Using UPET 0.3.1 with PET-OMat-S, I went through 11 crystals that contain bromine one at a time to find one with a mean nearest-neighbour distance of 2.922 Å, within 0.020 Å.

Here is the known mean atomic mass for every candidate:

| candidate | mean atomic mass (u) |
|---|---|
| CsRbSn4Br5Cl5 (P1) | 79.4 |
| CsRbBr8 (Pc) | 85.8 |
| Cs2Zn2Br3Cl3 (P-6m2) | 74.3 |
| Cs2Pb2I3Br3 (Pmmm) | 130.1 |
| Li6IBrCl4 (Cmmm) | 32.5 |
| SrIBr (P4/nmm) | 98.1 |
| Tl3PBr6 (Fm-3m) | 112.4 |
| Cs2Cu2IBr5 (Fmm2) | 91.9 |
| Cs2CaZnBr6 (Fm-3m) | 85.1 |
| Ca6As3BrCl2 (P31m) | 51.3 |
| Rb2Sn4Br5Cl5 (Cm) | 76.4 |

For crystals that contain bromine, previous results show the mean nearest-neighbour distance is mostly larger where the mean atomic mass is higher. We use this to pick the next candidate.

Starting with Cs2Cu2IBr5, the calculated mean nearest-neighbour distance is 2.712 Å.

The result is below the target, so the next candidate should have a higher mean atomic mass. Tl3PBr6 has 112.4 u and comes out at 2.913 Å.

This result fits, so this crystal is the answer and the search ends.